At which biaxial strain in the (0001) plane does the maximum zone-centre phonon frequency without LO shift of GaCuO2 (P6_3/mmc) reach 734.05 cm⁻¹, within 0.50 cm⁻¹? We answered this with calculations using AM05 in SIESTA 5.4.2. Calculations are available only at -0.8, 0, +0.8 and +1.6 %, so the answer is limited to these settings.

Starting at +0.8 %, we obtain 737.46 cm⁻¹. The value is above the target, but a single run gives no direction, so we tried 0 % next and obtained 740.71 cm⁻¹.

A linear estimate from the last two runs points to about +1.64 %. We used +1.6 %, as near to this as possible, and found 733.96 cm⁻¹. With this the target of 734.05 cm⁻¹ is met within the tolerance, and the search is complete.